GaP (wurtzite), minimum direct gap. Want 1.50 eV, within 0.01 eV. Will scan thickness of a film with (10-10) faces. PBE+D3(BJ) calculations in VASP. Relaxation was done separately, with PBE. We can compute at 6.7, 10.1, 13.5 and 16.8 Å and at no other settings.

First calculation at 16.8 Å gives 1.48 eV.

Too low at the first run, which sat at the edge of the settings. So we can only go one way. The next run uses 13.5 Å. Result: 1.50 eV.

That is within the tolerance. We stop here.